Screening of crystals of four elements by formation energy

The task is to find which of 9 crystals of four elements has a formation energy of -0.72 eV/atom, within 0.08 eV/atom. The formation energy is calculated for one candidate at a time with SevenNet-l3i5 in SevenNet 0.13.0. The mean atomic mass is already known for every candidate and is listed below.

```json
[
  {"candidate": "Al3Ga2Sb2As3 (R3m)", "mean atomic mass (u)": 68.87},
  {"candidate": "LaScAl2O6 (P-3m1)", "mean atomic mass (u)": 33.38},
  {"candidate": "MnCoNiPb (F-43m)", "mean atomic mass (u)": 94.94},
  {"candidate": "MgZnCd3Te5 (Cm)", "mean atomic mass (u)": 106.49},
  {"candidate": "Sc2Ge3Te3Se3 (C2/m)", "mean atomic mass (u)": 84.32},
  {"candidate": "ScAlIn2N4 (Cm)", "mean atomic mass (u)": 44.70},
  {"candidate": "Al2Ga2GeO8 (Cm)", "mean atomic mass (u)": 30.31},
  {"candidate": "Ti2VWSi4 (Pmm2)", "mean atomic mass (u)": 55.36},
  {"candidate": "SiGeSn2O8 (Immm)", "mean atomic mass (u)": 38.84}
]
```

Earlier results for crystals of four elements show that those with a higher mean atomic mass mostly have a higher formation energy. This trend guides the choice of candidates here.

First, Ti2VWSi4 was calculated, giving -0.41 eV/atom. Too high. Following the rule of thumb, SiGeSn2O8 was chosen next for its lower mean atomic mass of 38.84 u, and it gave -1.78 eV/atom. The straight line through the two latest results met the target at a mean atomic mass of about 51.62 u, and ScAlIn2N4, at 44.70 u, was the nearest candidate left. It gave -0.69 eV/atom. This identifies the crystal in question, and no further candidates were examined.